The task is to locate the pressure for which the lattice parameter a of Zr2Hf2SeS7 (Cm) equals 12.3366 Å, with a tolerance of 0.0300 Å. All runs use SG4 in VASP. Runs can be carried out at 0, 2, 4 and 8 GPa, and at no other settings.

The search begins at 0 GPa, where the result is 12.5033 Å. It is known that pressure usually shortens the lattice parameters. With the current value too high, the search therefore continues at 4 GPa, where the result is 12.1899 Å. A linear estimate based on the last two results gives about 2.1 GPa. At 2 GPa, the nearest available setting, the value is 12.3356 Å. The result is close enough to the target value of 12.3366 Å, so the search ends after three runs.

In order of execution, the runs are summarized in the table below.

| pressure (GPa) | a (Å) |
|---|---|
| 0 | 12.5033 |
| 4 | 12.1899 |
| 2 | 12.3356 |